Which of 9 oxygen-doped crystals that contain nitrogen has a maximum gap near the Fermi level of 1.183 eV, to within 0.090 eV? We calculate the maximum gap near the Fermi level with PBE in the unnamed plane-wave code, one candidate at a time.

Earlier calculations give the following values of change in volume per atom for the candidates.

```
candidate,crystal structure,defect,change in volume (%)
ScInN2,P3m1,"O-doped, cell of 36 atoms",0.725
Si3N4,P31c,"O-doped, cell of 28 atoms",1.405
ZnAl6SiN8,Pm,"O-doped, cell of 32 atoms",1.156
Sr6AlGaN6,P-6,"O-doped, cell of 28 atoms",0.485
BaCa3Zn2N4,Amm2,"O-doped, cell of 30 atoms",0.007
TiPN3,Amm2,"O-doped, cell of 30 atoms",0.361
Sc5InN6,P2/m,"O-doped, cell of 24 atoms",-0.241
Si2GeN4,Imma,"O-doped, cell of 28 atoms",1.123
GaN,zinc blende,"O-doped, cell of 32 atoms",1.417
```

Among oxygen-doped crystals that contain nitrogen, a larger change in volume per atom has mostly gone together with a larger maximum gap near the Fermi level in earlier results, and we use this to choose.

1. The first candidate is O-doped ZnAl6SiN8, with a maximum gap near the Fermi level of 3.174 eV.
2. To bring the value down, we pick O-doped BaCa3Zn2N4, whose change in volume per atom of 0.007 % is smaller. This yields 0.219 eV.
3. A linear estimate based on the last two results suggests a change in volume per atom of about 0.382 %. We therefore calculate O-doped TiPN3, whose change in volume per atom of 0.361 % is the nearest remaining, and find 0.634 eV.
4. From a straight line through the last two results, the target should lie at a change in volume per atom of about 0.829 %. Among the remaining crystals, O-doped ScInN2 is closest with 0.725 %. Its result is 1.239 eV.

That matches 1.183 eV within the tolerance, so this crystal is the one sought, found after four runs.